The question here is at which strain along [1-100] under uniaxial stress the transverse strain of Zn3CdSe3S (R3m) reaches -0.63 %, within 0.07 %. We answer it with SevenNet-l3i5 calculations in SevenNet 0.13.0. The settings available for a run are -2, -1, +1 and +2 %, and nothing in between.

To begin, we calculate at -1 %. The result is 0.35 %. The current result is too high. It is known that a crystal that is stretched in one direction usually shrinks across it, so the search continues with +1 %. This gives -0.33 %. Going by a straight line through the two latest results, the target should be at roughly +1.9 %. So we take +2 %, the nearest available, and obtain -0.67 %. Since the value is within the tolerance, the workflow stops at this point.